### Finding the share of Sc replaced by Al at which YSc5N6 (P2/m) reaches a target lattice parameter b

The task is to tune the share of Sc replaced by Al for YSc5N6 (P2/m) until its lattice parameter b is 3.24 Å, give or take 0.01 Å. Each run is a PBE calculation in VASP. The available settings are 0, 20, 60 and 100 %. No other values can be run.

The search begins at 20 %, where the value is 3.19 Å.

The value is too low. We do not yet know the direction, so we try 0 %. This gives 3.24 Å. Close enough. The search stops after two runs.